### The mean nearest-neighbour distance of SnTe (rock salt) as a function of share of Sn replaced by Ca

The question here: at what share of Sn replaced by Ca does the mean nearest-neighbour distance of SnTe (rock salt) reach 3.1436 Å, within 0.0008 Å? We answer it with PBEsol calculations in GPAW 26.7.0. Calculations can be done at 0, 25, 50 and 75 % and at no other settings.

A first run at 0 % comes out at 3.1323 Å. We started at the edge of the range and landed too low. From here the search can only go one way, so we try 25 %. This gives 3.1435 Å. That meets the target, so we stop after two runs.